Calculations with PET-MAD-S 1.6 in UPET are used to find, among 12 crystals that contain bromine, one whose density is 3.884 g/cm³ within 0.100 g/cm³. Candidates are taken one at a time.

The table below gives the known mean atomic mass of each candidate.

| candidate | structure | mean atomic mass (u) |
|---|---|---|
| ZnCoAsBr | R3m | 69.78 |
| CaLiBr3 | cubic perovskite | 57.35 |
| BaNa4S2Br2 | P4/mmm | 50.36 |
| Cs4Au4I3Br9 | Amm2 | 120.97 |
| Tl2BrF | P4/mmm | 126.92 |
| Na4Br3Cl | Pm-3m | 45.89 |
| Na8Tl2Br2Cl7F | Pm | 50.98 |
| Rb3BrCl2 | P-6m2 | 67.87 |
| Ba2BrClF2 | P2_1/m | 71.34 |
| Na2BrF | Pmmn | 36.22 |
| Rb12IBr10Cl | C2/m | 82.79 |
| CsTlBr2 | P-3m1 | 124.27 |

The choice is guided by earlier results for crystals that contain bromine: within that group, those with a higher mean atomic mass mostly show a higher density.

For Na2BrF, the first candidate, the density comes out at 3.118 g/cm³. The result is below the target, which points to a crystal with a higher mean atomic mass. CaLiBr3, whose mean atomic mass is 57.35 u, gives 2.662 g/cm³. This goes against the rule of thumb: CaLiBr3 lies further from the target, showing that mean atomic mass is not the whole story. The search goes on. Since the result falls short of the target, Rb12IBr10Cl is chosen next for its higher mean atomic mass of 82.79 u. Its value is 3.848 g/cm³. The crystal sought has therefore been found, after three runs.